This entry seeks the share of In replaced by Al at which GaInAs2 (P-4m2) has a shear modulus of 30.8 GPa. A deviation of 0.6 GPa is accepted. The runs use MACE-MPA-0+D3(BJ) in MACE. Each run must use one of the settings 0, 33.3, 66.7 and 100 %.

Run one is at 33.3 %. It gives 26.5 GPa. This falls short of the target. A second setting is tried to see the trend. At 0 % the result is 24.0 GPa.

The last two runs define a straight line. It meets the target at about 91 %. At 100 %, the nearest setting, the value is 35.6 GPa. A straight line through the two latest points reaches the target at roughly 59 %. The setting 66.7 % comes closest. The run there gives 30.9 GPa. The result matches the target of 30.8 GPa within the tolerance. The search stops after four runs.